**Searching crystals that contain strontium for a given maximum zone-centre phonon frequency without LO shift**

The task is to find, among 9 crystals that contain strontium, a crystal whose maximum zone-centre phonon frequency without LO shift is 454.19 cm⁻¹ to within 20.00 cm⁻¹. I run MACE-MPA-0 calculations in MACE 0.3.16 for one candidate after another.

The mean atomic mass of each candidate is already known and is listed below.

\begin{tabular}{lrr}
\hline
candidate & structure & mean atomic mass (u) \\
\hline
SrCaTaFeO6 & F-43m & 46 \\
SrLa3As3S & P-6m2 & 95 \\
SrHfNbPbO6 & F-43m & 66 \\
SrSn2PbO6 & I4mm & 63 \\
SrWS4 & I4\_1/a & 67 \\
Ba3SrTaNbS9 & P3m1 & 71 \\
SrLiO2 & P4/mmm & 32 \\
Sr2HfFeO6 & Fm-3m & 51 \\
SrEu3O4 & Pm-3m & 76 \\
\hline
\end{tabular}

Earlier results on crystals that contain strontium link a higher mean atomic mass to a lower maximum zone-centre phonon frequency without LO shift in most cases, and I rely on that when picking candidates.

I start with SrSn2PbO6, whose maximum zone-centre phonon frequency without LO shift comes out as 706.58 cm⁻¹.

That is too high, so I turn to a crystal with a higher mean atomic mass: SrEu3O4, whose mean atomic mass is 76 u. It gives 283.02 cm⁻¹.

A linear estimate based on the last two results points to a mean atomic mass of about 71 u. With 71 u, Ba3SrTaNbS9 is the closest candidate left. It gives 424.29 cm⁻¹.

The linear estimate from the last two results is a mean atomic mass of about 70 u. Among the remaining crystals, SrWS4 with 67 u is nearest, and its result is 449.26 cm⁻¹.

This is the crystal I was looking for, so the search ends here.